### Finding the share of Ni replaced by Li that gives MgInNi2 (I4/mmm) a chosen volume per atom

Calculations with PBEsol in SIESTA are used to find the share of Ni replaced by Li at which the volume per atom of MgInNi2 (I4/mmm) comes to 14.20 Å³, within 0.20 Å³. Only the settings 0, 25, 50, 75 and 100 % are available for runs.

Starting at 75 %, the calculation gives 16.78 Å³.

The value is too high, but one run alone does not show the direction. A run at 100 % follows and gives 18.44 Å³.

A straight line through the last two runs reaches the target at about 36 %. The nearest available setting is 25 %, which gives 14.82 Å³.

The last step went the right way but not far enough, so the next run is at 0 %, further on. It gives 14.29 Å³.

Since this falls within the tolerance, the search is complete after four runs.